Among 14 crystals of space group I-42m that contain sulfur, the task is to find a crystal whose density is 3.602 g/cm³ to within 0.100 g/cm³. The density is calculated with PBEsol, in GPAW, candidate by candidate.

The table gives the known mean atomic mass for every candidate.

\begin{tabular}{lr}
\hline
candidate & mean atomic mass (u) \\
\hline
AlCd2AgS4 & 61 \\
ZnCu2PbS4 & 66 \\
ZnAg2SnS4 & 66 \\
Li2CoSnS4 & 40 \\
ZnAu2SnS4 & 88 \\
ScCd2CuS4 & 58 \\
CoAg2SnS4 & 65 \\
Cu2HgSnS4 & 72 \\
MnCu2PbS4 & 65 \\
Hf3NbS8 & 74 \\
Zr3TiS8 & 48 \\
VCu3S4 & 46 \\
In2CdS4 & 67 \\
TiCu4S4 & 48 \\
\hline
\end{tabular}

Earlier results for crystals of space group I-42m that contain sulfur show that those with a higher mean atomic mass mostly have a higher density, which guides the choice.

Candidate one is CoAg2SnS4: 5.036 g/cm³.

The last result is too high, so a crystal with a lower mean atomic mass comes next: VCu3S4, at 46 u. It gives 4.416 g/cm³.

Too high, so the search moves to a lower mean atomic mass and takes Li2CoSnS4, with 40 u. The result is 3.254 g/cm³.

Search closed without a match. On the results so far and the rule guiding the search, the wanted crystal should have a mean atomic mass between 40 u and 46 u, but none of the untried candidates falls within that range. The nearest result was that of Li2CoSnS4, at 3.254 g/cm³.